## Solution: a crystal among crystals of two elements with a set maximum zone-centre phonon frequency without LO shift

Problem: find a crystal among 14 crystals of two elements with a maximum zone-centre phonon frequency without LO shift of 133 cm⁻¹, within 10 cm⁻¹. Method: calculate the maximum zone-centre phonon frequency without LO shift with PBEsol in VASP, candidate by candidate.

The following table gives the known mean atomic mass for each candidate.

```
candidate           mean atomic mass (u)
CaBr2 (fluorite)                      67
SrTe (rock salt)                     108
OsTe2 (Pa-3)                         148
CrNi3 (P-6m2)                         57
Al2Ni (Cmcm)                          38
La3Mg (Cu3Au type)                   110
AgAu6 (C2/m)                         184
MgSe (P4_2/mnm)                       52
HfNb (P2_1/m)                        136
TaHg3 (Cu3Au type)                   196
ZnAl3 (Cu3Au type)                    37
LiAg2 (P2/m)                          74
Ti7Ir (Pm-3)                          66
NaO (P-62m)                           19
```

For crystals of two elements, earlier results show that mean atomic mass and maximum zone-centre phonon frequency without LO shift mostly move in opposite directions: a higher mean atomic mass usually means a lower maximum zone-centre phonon frequency without LO shift. The choice follows from this.

We begin with OsTe2. Its maximum zone-centre phonon frequency without LO shift comes out as 208 cm⁻¹.

Too high. A higher mean atomic mass should help, so the next candidate is AgAu6, with a mean atomic mass of 184 u. It gives 149 cm⁻¹.

A straight line through the last two results puts the target at a mean atomic mass of about 194 u. Among the remaining candidates, TaHg3 comes nearest, with 196 u, and gives 134 cm⁻¹.

No further crystals need to be checked, since this one is within the tolerance of the target.